Locating the share of Zn replaced by Cu at which Zn4SiSn3P8 (C2) reaches a set transverse speed of sound

Find the share of Zn replaced by Cu for which the transverse speed of sound of Zn4SiSn3P8 (C2) is 2.769 km/s, to within 0.040 km/s. The transverse speed of sound comes from PET-MAD-S 1.6 calculations in UPET. The available settings are 25, 50, 75 and 100 %. There are no runs at any other setting.

The first run is at 100 % and gives 2.200 km/s. Too low at an extreme setting means the search can only move one way. The next run uses 50 % and returns 2.772 km/s. That meets the target of 2.769 km/s within the tolerance, which ends the search. Exactly 2.769 km/s lies at about 50.3 %, interpolated between runs.